There are 10 crystals of space group C2/m to choose from. The aim is a Young's modulus of 148 GPa, within 2 GPa. Candidates are calculated one after the other with MACE-MPA-0+D3(BJ) in MACE. We begin with known results. Earlier calculations provide the volume per atom of each candidate, as listed below.

```
candidate   volume per atom (Å³)
CaMg2Hg3O6                14.660
LiAsBr4                   26.633
LiBiCl4                   25.511
Bi4AsTe4Cl                31.663
Ca2MgHg3O6                15.957
LiNbSO                    12.828
Ba2Cu2O3                  21.160
Bi4Se3S3                  27.009
LiBiI4                    36.586
LiBiBr4                   29.858
```

For crystals of space group C2/m, earlier results indicate that the volume per atom and the Young's modulus tend to move in opposite directions. This informs which candidate to try. A first calculation, for LiAsBr4, gives a Young's modulus of 24 GPa. This is too low. The next candidate should have a smaller volume per atom. We take LiNbSO, with a volume per atom of 12.828 Å³. It gives 147 GPa. The result matches the target of 148 GPa. This crystal is the one sought.